The in-plane stress of TiAl2 (Pmmn) is to be brought to -1.591 GPa, within 0.300 GPa, by adjusting the biaxial strain in the (001) plane. All runs use r2SCAN in VASP. Results can be obtained at -1.5, -0.75, +0.75 and +1.5 %. Intermediate or additional settings are not available.

At +1.5 %, the initial calculation yields 2.889 GPa. At this stage the result is too high. It is known that more stretching needs more tensile stress. The search therefore moves to +0.75 %, where the value is 1.473 GPa.

From the last two runs, a linear estimate puts the target at approximately -0.87 %. The nearest setting that can be used is -0.75 %, which gives -1.508 GPa. With this result inside the tolerance, the search stops.